Searching among films with (010) faces for a chosen net spin moment per atom

Which of these 15 films with (010) faces has a net spin moment per atom of 1.19 μB, within 0.10 μB? To find out, we calculate the net spin moment per atom candidate by candidate, with r2SCAN in the unnamed code. All structures had first been relaxed with PBE, and the calculations were then done on those structures.

Before starting, it helps to recall the density of states near the Fermi level of the candidates, known from earlier calculations:

| candidate | crystal structure | film | DOS within 0.2 eV of the Fermi level (states/eV per atom) |
|---|---|---|---|
| Mg3Zn4Cu2O9(010) | – | 15 Å, Cu at the surface | 0.094 |
| Li2CrO3(010) | Cc | 12.7 Å | 0.268 |
| Al6CoIr5(010) | Cmmm | 19.1 Å | 0.243 |
| Fe6CoCu(010) | – | 8 Å, Cu at the surface | 0.637 |
| MnFe6Co(010) | – | 8 Å, Mn at the surface | 0.761 |
| MnFe3(010) | Cmmm | 6.0 Å | 1.014 |
| FeB(010) | – | 7 Å, Fe at the surface | 0.509 |
| Fe2CoPt(010) | Immm | 6.4 Å | 0.719 |
| CrSb2(010) | Pnnm | 10.3 Å | 0.434 |
| MnCuAs(010) | Pnma | 7.4 Å | 0.572 |
| MnFe2Co(010) | Imm2 | 8.1 Å | 0.802 |
| TiRuO4(010) | Cmmm | 13.3 Å | 0.314 |
| Fe3Co(010) | Cmmm | 8.1 Å | 0.669 |
| VNi2Pd2Si2Ge(010) | – | 12 Å, V at the surface | 0.470 |
| MnZnPd4(010) | P2_1/m | 6.2 Å | 0.344 |

The choice is guided by what earlier results show for films with (010) faces. Within this group, a higher density of states near the Fermi level mostly comes with a larger net spin moment per atom.

We start the search with MnZnPd4(010) and obtain 0.82 μB. The result is below the target. We therefore choose a candidate with a higher density of states near the Fermi level, namely CrSb2(010) at 0.434 states/eV per atom, and obtain 1.12 μB. That matches the target of 1.19 μB, so this is the crystal we wanted, and the search is complete after two runs.